Which biaxial strain in the (001) plane gives Ga4TeSe3 (P2/m) the right density

At which biaxial strain in the (001) plane does Ga4TeSe3 (P2/m) reach a density of 5.03 g/cm³, within 0.01 g/cm³? We answer that by running r2SCAN+D3(BJ) calculations in GPAW 26.7.0. Keep in mind that the choices are 0, +1.5, +3 and +4.5 %. We can't do a run at any other setting.

The first run, at 0 %, gives 5.13 g/cm³. The value so far is too high, and we know that stretching a crystal usually lowers its density. That points us to +1.5 %, which gives 5.03 g/cm³. This result meets the target within the tolerance, and with two runs made, we're finished.